Which of 13 crystals that contain silicon has a mean nearest-neighbour distance of 1.653 Å, within 0.040 Å? The mean nearest-neighbour distance is calculated with PBE in VASP 6.6.1, one candidate at a time. The mean atomic mass of each candidate is already known and is listed below.

```
candidate           mean atomic mass (u)
SiO2 (P6_422)                         20
Co2Si (Pnma)                          49
SiGe4Pb3 (P3m1)                      118
Si11Ge (P-4m2)                        32
Co2IrRuSi8 (R3m)                      53
Na2Al2SiSb (P4mm)                     42
SiGeO4 (R-3m)                         27
Si6Ge5C (P3m1)                        45
Nb6AlSiC4 (P-6m2)                     55
Hf2CoPd2Si4 (Imm2)                    82
Ti2PtWSi4 (Pm)                        73
Si8Ge6Sn3Pb3 (Pm)                     82
CaZrSi2As2 (Imm2)                     56
```

Among crystals that contain silicon, a higher mean atomic mass has mostly gone with a larger mean nearest-neighbour distance in earlier results. The search uses this as a guide. For the first candidate, Si6Ge5C, the result is 2.289 Å. Since the result is too high, SiO2 is chosen for its lower mean atomic mass (20 u). It gives 1.623 Å. This is within the tolerance of the target, so this crystal is the one sought.